At which strain along [1-100] under uniaxial stress does the mean nearest-neighbour distance of Si2Ge3Sn7 (P3m1) reach 2.625 Å, within 0.001 Å? PBE calculations in GPAW are used to find out. Runs are available only at -2.4, -1.6, -0.8 and 0 %.

Run 1 at 0 %: 2.630 Å. The last result is too high. Given that stretching a crystal usually moves its atoms apart, the search continues with −0.8 %. The result there is 2.629 Å. The step helped but did not suffice. At −1.6 %, further along, the result is 2.625 Å. The value falls inside the tolerance, and the search ends here.